Task: among 13 crystals that contain zinc, locate one whose minimum direct gap lies within 0.1 eV of 1.3 eV. Each candidate gets its own PBEsol calculation in FLEUR MaX-R8.1. The mean atomic mass is already known for every candidate:

| candidate | mean atomic mass (u) |
|---|---|
| ZnO (zinc blende) | 40.69 |
| ZnTe (zinc blende) | 96.49 |
| Zn5HgS6 (P3m1) | 59.99 |
| SrZnPF (P4/nmm) | 50.74 |
| Zn3Se2S (P3m1) | 64.36 |
| Mg2ZnCdO4 (P4/mmm) | 36.30 |
| ZnCd2Te3 (I-4m2) | 112.17 |
| Mg3ZnO4 (R-3m) | 25.29 |
| HfZn2GeO6 (R3) | 47.79 |
| Zn4SeS3 (P3m1) | 54.58 |
| La2ZnNiO6 (R-3) | 49.79 |
| TiZnGaIr (F-43m) | 93.80 |
| MgZnO2 (P4mm) | 30.42 |

For crystals that contain zinc, earlier results link a higher mean atomic mass to a smaller minimum direct gap in most cases. That guides which candidate comes next.

We begin the search at HfZn2GeO6, which yields 3.1 eV.

That is too high, so we move to a crystal with a higher mean atomic mass: ZnTe, at 96.49 u. It gives 1.2 eV.

This is the crystal we want, and the search ends.